Locating a wanted band gap among crystals that contain tellurium

We look for the crystal among 9 crystals that contain tellurium whose band gap is 3.293 eV, within 0.050 eV, and calculate the band gap of one candidate at a time with HSE06@PBE in GPAW. All calculations start from structures that r2SCAN had already relaxed. The following table gives the known mean atomic mass of all candidates.

```json
[
  {"candidate": "K6ZnTe4 (P6_3mc)", "mean atomic mass (u)": 73.67},
  {"candidate": "Zn2TeS (P3m1)", "mean atomic mass (u)": 72.60},
  {"candidate": "ZnCd2TeSe2 (P3m1)", "mean atomic mass (u)": 95.96},
  {"candidate": "MgTe2 (Pa-3)", "mean atomic mass (u)": 93.17},
  {"candidate": "Cd4TeSe2S (Pm)", "mean atomic mass (u)": 95.91},
  {"candidate": "Ge3PbTe4 (Cm)", "mean atomic mass (u)": 116.94},
  {"candidate": "Mg3Zn5Te8 (Pm)", "mean atomic mass (u)": 88.79},
  {"candidate": "Mg3Te2Se (C222)", "mean atomic mass (u)": 67.85},
  {"candidate": "K3TeF (Pm-3m)", "mean atomic mass (u)": 52.78}
]
```

Among crystals that contain tellurium, a higher mean atomic mass mostly goes with a smaller band gap, as earlier results show. The search uses this to pick candidates. First in line is Mg3Te2Se, with a calculated band gap of 1.930 eV. Too low, so we pick a crystal with a lower mean atomic mass. The choice is K3TeF, at 52.78 u, which gives 3.300 eV. This meets the target of 3.293 eV, so this crystal is the one sought.